### Screening crystals of space group Imma for a set value of formation energy

Which of 13 crystals of space group Imma has a formation energy of −1.7702 eV/atom, within 0.0900 eV/atom? We calculate the formation energy for one candidate at a time, with PBEsol in the unnamed plane-wave code. The volume per atom of each candidate is known from earlier calculations:

```
candidate	volume per atom (Å³)
LiInTe2	26.181
LuYZr2O7	12.744
SrAg2	24.514
ZnAlInO4	11.072
CoIrW	13.424
Si2GeN4	8.840
LuCoRh	15.277
CsNbWO6	15.574
LiPTeO6	11.592
LiMn2O4	9.529
GeSnTe2	28.453
CsWSbO6	15.264
YAl4	18.624
```

The choice is guided by earlier results for crystals of space group Imma: there, a larger volume per atom mostly means a higher formation energy.

Run 1, LiInTe2: −0.4957 eV/atom. The result is above the target, so the next candidate has a smaller volume per atom. YAl4, at 18.624 Å³, gives −0.3607 eV/atom. Contrary to the rule of thumb, YAl4 moved the result away from the target. Volume per atom alone does not decide it, and we go on. Since the value is too high, we pick LiMn2O4, whose volume per atom is smaller at 9.529 Å³. The result is −1.7219 eV/atom. This is the crystal that was looked for, and the search ends.